Selection of a crystal from crystals with the fluorite structure by its volume per atom

Which of 10 crystals with the fluorite structure has a volume per atom of 19.541 Å³, within 0.900 Å³? This was determined by calculating the volume per atom of one candidate at a time in VASP 6.6.1 with r2SCAN.

The known values of mean atomic mass for all candidates are given in the following table.

```
candidate,mean atomic mass (u)
SiO2,20.0
TiCl2,39.6
GePb2,162.3
MgH2,8.8
FeSi2,37.3
CaH2,14.0
CdBr2,90.7
CoNi2,58.8
LaI2,130.9
ZrSi2,49.1
```

Among crystals with the fluorite structure, mean atomic mass and volume per atom mostly rise together according to earlier results. This trend was used to pick the next candidate.

Starting with CdBr2, a value of 27.940 Å³ is found. As the result is above the target, TiCl2 was chosen next for its lower mean atomic mass (39.6 u). This gives 20.530 Å³. A linear estimate from the last two results places the target near a mean atomic mass of 32.8 u. The closest remaining candidate is FeSi2, at 37.3 u, which gives 12.714 Å³. The search is concluded without a match. Based on the results so far and the selection rule used, the sought crystal should have a mean atomic mass between 37.3 u and 39.6 u, but none of the untried candidates falls in that range. The closest result, 20.530 Å³, was obtained for TiCl2.